Which of 9 crystals of space group Pm has a band gap of 1.529 eV, within 0.060 eV? I calculated the band gap with PBE in SIESTA, one candidate at a time. All calculations start from structures that I relaxed earlier with PBEsol. I already had the mean atomic mass for each candidate, as given below.

```
candidate      mean atomic mass (u)
Lu4AlGaIn4N10                    70
YSc4AlN6                         32
HfGe2N4                          54
Ta2NiPtSi4                       91
CoNiPdPt                        105
HfTa2Mo3C6                       75
ZrSi2N4                          29
Al5GaAs6                         55
Pt2SiGe                         123
```

I relied on a trend seen in earlier results for crystals of space group Pm: where the mean atomic mass is higher, the band gap mostly falls. A first run for CoNiPdPt gives 0.000 eV. Too low, so I looked for a lower mean atomic mass and took HfGe2N4 (54 u). The result is 1.565 eV. I therefore take this crystal as the answer to the search, after two runs in total.